## Which biaxial strain in the (11-20) plane gives InAlN2 (P3m1) the density we want?

For InAlN2 (P3m1), which biaxial strain in the (11-20) plane gives a density of 5.20 g/cm³, within 0.01 g/cm³? I find out by running PBE calculations in CP2K. I can only run the calculations at -2, -1, 0, +1 and +2 %, so the answer must be picked from these settings.

I start at 0 % and get 5.27 g/cm³. With the value too high, I look at what we know: stretching a crystal usually lowers its density. This points me to +1 %, and that run gives 5.20 g/cm³. Close enough: the search finishes here, after two runs in total.